This memo covers a search through 8 crystals of space group F-43m for a formation energy of −2.0617 eV/atom, with a tolerance of 0.0900 eV/atom. I run WC calculations in SIESTA 5.4.2 on one candidate at a time.

From earlier calculations I already have the mean nearest-neighbour distance of every candidate. They are listed here.

| candidate | mean nearest-neighbour distance (Å) |
|---|---|
| CaSO4 | 1.6094 |
| NbMnAlCo | 2.5564 |
| SrZrHfPbO6 | 2.2308 |
| Ni2AgSn | 2.6587 |
| AlNiCu2 | 2.4772 |
| CuAgPdBi | 2.8472 |
| Ni2CuSn | 2.5577 |
| Ni2AuSn | 2.6717 |

I picked the candidate using earlier results for crystals of space group F-43m, where the formation energy is mostly higher when the mean nearest-neighbour distance is larger.

The first candidate is Ni2CuSn, with a formation energy of −0.0189 eV/atom. The value lies above the target, which points to a smaller mean nearest-neighbour distance. The next candidate is CaSO4, with 1.6094 Å, and it yields −2.0375 eV/atom. That is within tolerance of the target, so this is the crystal the search was for.